## Selecting from crystals that contain indium by mean nearest-neighbour distance

We look among 14 crystals that contain indium for one whose mean nearest-neighbour distance equals 2.66 Å to within 0.05 Å. Each candidate in turn receives an r2SCAN calculation in VASP 6.6.1. For every candidate the mean atomic mass is already known. The table gives it.

```
candidate,structure,mean atomic mass (u)
InSn3,I4/mmm,117.7
BaSrIn6,Fm-3m,114.2
InAuSn,half-Heusler,143.5
InTlCu2Se4,I-4,95.3
Ga3In3As5P,P1,79.9
LuScIn2N4,Cm,63.2
ScInB2S6,R-3,37.4
Al3Ga2InAs2P4,Cm,50.7
Al2GaInN4,Cm,36.8
InAgBi2,P-6m2,160.2
Ga2In3P5,C2,63.9
InCu2,P6/mmm,80.6
Al2Ga5In3Sb10,Pm,98.2
In6WO12,R-3,56.0
```

Within crystals that contain indium, a crystal with a higher mean atomic mass mostly also has a larger mean nearest-neighbour distance, according to earlier results. The choice of the next candidate rests on this. The search starts with Ga2In3P5. Its mean nearest-neighbour distance is 2.42 Å. This result is too low, so we turn to a crystal with a higher mean atomic mass: InCu2, whose mean atomic mass is 80.6 u. It gives 2.58 Å. A linear estimate from the last two results places the target near a mean atomic mass of 88.9 u. We take InTlCu2Se4, the closest of those left at 95.3 u, and obtain 2.48 Å. Contrary to the rule of thumb, InTlCu2Se4 takes us further from the target. The mean atomic mass alone does not decide the outcome, and the search goes on. Since the result falls short of the target, the next candidate has a higher mean atomic mass. We take InSn3 (117.7 u) and find 3.31 Å. Drawing a straight line through the two latest results, we expect the target at a mean atomic mass of roughly 100.2 u. Al2Ga5In3Sb10, with 98.2 u, lies nearest among the rest. It yields 2.68 Å. This crystal matches the target 2.66 Å and ends the search after five runs.